This section determines, by PBE calculations in SIESTA, the biaxial strain in the (0001) plane that brings the volume per atom of Ti3P2S3 (P-62m) to 16.888 Å³ within 0.020 Å³. Runs can be performed at -1.5, -1, -0.5 and 0 %, and at no other setting.

The search begins at -1.5 %, where the value obtained is 16.762 Å³.

The setting -0.5 % is chosen next, since the value so far is too low and stretching a crystal usually gives it more volume. The calculation at -0.5 % gives 16.986 Å³.

From the last two runs a linear estimate gives about -0.94 %, so the next run is at -1 %, the nearest setting to it. It returns 16.875 Å³.

The deviation from 16.888 Å³ is within the tolerance. The search is complete after three runs.